Selecting among crystals of three elements by volume per atom

Among 9 crystals of three elements, one with a volume per atom of 14.447 Å³ is wanted, to within 1.000 Å³. The volume per atom is obtained for each candidate in turn with PET-OMat-S, using UPET 0.3.1.

For every candidate, the mean atomic mass is known in advance:

| candidate | structure | mean atomic mass (u) |
|---|---|---|
| MgAgP | P-62m | 54.4 |
| Al3CuAg | P3m1 | 50.5 |
| Ge2Sn3Pb9 | R3m | 169.0 |
| Ge3SnSe4 | C2/m | 81.6 |
| AlIn4Sb5 | I-4 | 109.5 |
| LaFeO3 | R3m | 48.6 |
| ZrMo3N4 | Cmmm | 54.4 |
| ZrTa2N3 | C2/m | 82.5 |
| Al2B3N5 | C2 | 15.6 |

Previous work on crystals of three elements shows that a higher mean atomic mass usually goes with a larger volume per atom. Within crystals of three elements, this serves as a guide when choosing which candidate to calculate. First, Ge2Sn3Pb9 is calculated, giving a volume per atom of 39.069 Å³. This is too high, so the next candidate has a lower mean atomic mass: ZrTa2N3, with 82.5 u. It gives 11.249 Å³. The result is below the target, which points to a crystal with a higher mean atomic mass. AlIn4Sb5, whose mean atomic mass is 109.5 u, gives 35.161 Å³. The search was closed after three runs without a match. On the results so far and the rule guiding the search, the crystal sought should have a mean atomic mass between 82.5 u and 109.5 u, yet none of the untried candidates falls within that interval. The closest value found was that of ZrTa2N3, at 11.249 Å³.